## Picking one of the crystals that contain aluminium by its band gap

The task: among 10 crystals that contain aluminium, find one whose band gap is 4.144 eV, within 0.100 eV. We run PBE in CP2K for one crystal at a time. The crystal structures were relaxed beforehand with a different method, PBEsol.

Here is the mean atomic mass of each candidate. These values are already known.

```
candidate	mean atomic mass (u)
AlCuPt (I4mm)	95.20
TiTa2Al8Mo (Imm2)	60.13
GaAlP2 (Pmm2)	39.66
TiAlBi2O6 (I4mm)	58.88
YAl4GaN6 (Cm)	29.22
Al2O3 (R3m)	20.39
ZrAlSiC (P4/mmm)	39.58
AlGa2Sb2As (P3m1)	80.81
ScAl2InN4 (P3m1)	33.72
AlGa7As5P3 (Pm)	61.41
```

To choose, we use what earlier results show for crystals that contain aluminium. Those with a higher mean atomic mass mostly have a smaller band gap.

First up is ZrAlSiC, with a band gap of 0.000 eV.

We are below the target. So we look for a lower mean atomic mass. Al2O3, at 20.39 u, gives 4.166 eV.

That is close enough to 4.144 eV. This crystal is the one we wanted.